Task: find the biaxial strain in the (001) plane at which the density of ScHf2TaO8 (I-4) reaches 8.81 g/cm³, within 0.03 g/cm³. Calculations with PBEsol in VASP answer this. Runs are possible only at 0, +1, +2 and +3 %.

Starting at 0 % yields 9.16 g/cm³. Current value: too high. It is known that stretching a crystal usually lowers its density. Accordingly, +1 % comes next and gives 9.02 g/cm³. Going the same way, the search continues at +2 %. Result: 8.89 g/cm³. A straight line through the last two runs reaches the target near +2.6 %. The nearest available setting is +3 %, which gives 8.76 g/cm³. Between +2 % and +3 %, two neighbouring settings, the result passes 8.81 g/cm³. Neither is close enough. +3 % is nearest, with 8.76 g/cm³. By a straight line, the target would be reached at about +2.6 %.